The goal is to find the biaxial strain in the (100) plane at which the strain normal to the plane for LuAgS2 (I4_1/amd) comes to 0.5 %, within 0.1 %. I ran PBEsol calculations in the unnamed plane-wave code at several settings. For reference, the setup only allows runs at -1.6, -0.8, +0.8 and +1.6 %.

I started at +0.8 % and got -0.6 %. As the value is too low and a crystal that is stretched in a plane usually gets thinner across it, the search shifts to -1.6 %. That run gave 1.1 %. From the last two runs, a linear estimate gives about -0.75 %. The next run is at -0.8 %, the closest setting available, and it gives 0.5 %. That's within the tolerance, so the search is done.

Here is the complete set of runs in the order they were made:

| strain (%) | normal strain (%) |
|---|---|
| 0.8 | -0.6 |
| -1.6 | 1.1 |
| -0.8 | 0.5 |